At what share of Rb replaced by K does the mean nearest-neighbour distance of CsRb3I2Br2 (I4/mmm) come to 3.480 Å within 0.008 Å? I determined this with PBE calculations in VASP. The available runs cover 0, 33.3, 66.7 and 100 % and nothing in between.

At 66.7 % the result is 3.498 Å. That is too high, and one run does not tell me which way to go, so I try 0 % next. It gives 3.633 Å. That moved away from the target. I switch to 100 %, on the other side, and get 3.477 Å. That is within the tolerance, so I ended the search here after three runs. An interpolation between the runs puts exactly 3.480 Å at about 95.2 %.